# A wanted longitudinal speed of sound and where to find it among crystals of space group C2/m that contain sulfur

In this example we search 8 crystals of space group C2/m that contain sulfur for a longitudinal speed of sound of 5.39 km/s, allowing 0.08 km/s, and we calculate the longitudinal speed of sound of one candidate at a time with PBEsol in the unnamed code. Before starting, we list the mean nearest-neighbour distance of each candidate, which is known from earlier calculations.

| candidate | mean nearest-neighbour distance (Å) |
|---|---|
| CdPb5S6 | 2.814 |
| BaW2S6 | 2.405 |
| PbSbS2Br | 2.717 |
| Zn6Se5S | 2.567 |
| YS2 | 2.495 |
| Ba5SeS4 | 3.165 |
| Al2GaCu3S6 | 2.191 |
| Al2NiS4 | 2.350 |

Our choice is guided by earlier results for crystals of space group C2/m that contain sulfur, in which a larger mean nearest-neighbour distance mostly went along with a lower longitudinal speed of sound.

Beginning with Zn6Se5S, we find a longitudinal speed of sound of 4.65 km/s. As the last result is too low, we pick BaW2S6, whose mean nearest-neighbour distance of 2.405 Å is smaller, and find 3.72 km/s. Contrary to the rule of thumb, BaW2S6 took us further from the target, which shows that the mean nearest-neighbour distance does not decide everything. The search goes on. Since the value is too low, the search turns to a smaller mean nearest-neighbour distance, choosing Al2GaCu3S6 (2.191 Å). It gives 5.43 km/s. With this result inside the tolerance, we have found the crystal we were looking for.